### Searching films that contain antimony for a set ionisation energy

The task was to find, among 10 films that contain antimony, one whose ionisation energy was 5.27 eV within 0.02 eV. Candidates were calculated one at a time with r2SCAN in VASP.

The mean nearest-neighbour distance of each candidate was known from earlier calculations:

```
candidate          crystal structure    film  mean nearest-neighbour distance (Å)
InSb(10-10)                 wurtzite  11.9 Å                                 2.81
GaInSbP(11-20)                  P3m1   6.3 Å                                 2.49
In2SbAs(11-20)                   R3m   4.5 Å                                 2.65
B5Sb2AsP2(11-20)                 R3m   6.9 Å                                 2.01
GaIn2SbAs2(010)                 Imm2  12.9 Å                                 2.56
GaIn2Sb2As(11-20)               P3m1   4.4 Å                                 2.61
Ge2BiSbTe5(010)                   Cm  12.1 Å                                 2.79
GaAlSb2(010)                  Pmc2_1  22.5 Å                                 2.65
InAlSb2(11-20)                  P3m1   8.9 Å                                 2.70
CaCuSb(11-20)               P6_3/mmc   6.6 Å                                 2.70
```

For films that contain antimony, a larger mean nearest-neighbour distance had mostly come with a lower ionisation energy in earlier results, so the search followed that trend.

We started with InSb(10-10), which gave 4.75 eV. This was too low, so the next candidate had a smaller mean nearest-neighbour distance: GaInSbP(11-20), at 2.49 Å. It gave 5.11 eV. The value fell short of the target, so we moved to a smaller mean nearest-neighbour distance and took B5Sb2AsP2(11-20) (2.01 Å), which gave 5.26 eV. This crystal was the one sought, which ended the search.